The biaxial strain in the (0001) plane is sought at which Ti2AlGaO6 (R3) has a mean nearest-neighbour distance of 1.968 Å within 0.003 Å. Each run is a PET-OMat-S calculation in UPET 0.3.1. Runs can be performed at -1.5, 0, +1.5 and +3 % and at no other setting.

At 0 %, the first result is 1.943 Å. The value so far is too low. Since stretching a crystal usually moves its atoms apart, the next setting is +3 %, which gives 1.973 Å.

The results at 0 % and +3 % bracket the target. A run at +1.5 %, between them, gives 1.960 Å. Between the neighbouring settings +1.5 % and +3 %, the results pass the target 1.968 Å without either coming within the tolerance. Setting +3 % comes closest, with 1.973 Å. By linear interpolation the target would be reached at about +2.4 %.